## A target density of states near the Fermi level among crystals that contain germanium

To find a density of states near the Fermi level of 0.303 states/eV per atom within 0.020 states/eV per atom among 11 crystals that contain germanium, the candidates are calculated one by one with PBEsol in GPAW. Earlier calculations provide the volume per atom for all candidates. These values are collected below.

| candidate | structure | volume per atom (Å³) |
|---|---|---|
| CoPt5Si2Ge | Amm2 | 14.2 |
| In2GeTe2S2 | Imm2 | 25.1 |
| HfFeGe | P-62m | 14.8 |
| GeSn | Amm2 | 22.6 |
| HfNb3Si2Ge2 | Pm | 16.2 |
| Fe6CoGe | P4/mmm | 11.3 |
| ScGe2SbTe2 | P4mm | 23.0 |
| AgGeB | P6_3/mmc | 14.8 |
| ZnCo2Ge | Heusler | 11.4 |
| HfTaSi2Ge2 | C2 | 15.8 |
| Cr2GeC | P6_3/mmc | 10.8 |

For crystals that contain germanium, earlier results indicate that the volume per atom and the density of states near the Fermi level mostly move in opposite directions: a larger volume per atom tends to accompany a smaller value of density of states near the Fermi level. The choice of candidates follows this.

The search starts with Fe6CoGe, whose density of states near the Fermi level comes out as 0.808 states/eV per atom. Too high a value calls for a larger volume per atom, so GeSn (22.6 Å³) follows. It gives 0.383 states/eV per atom. The last two results, joined by a straight line, point to a volume per atom of about 24.7 Å³. In2GeTe2S2, with 25.1 Å³, is the closest remaining candidate and gives 0.289 states/eV per atom. This crystal fulfils the condition, which concludes the search.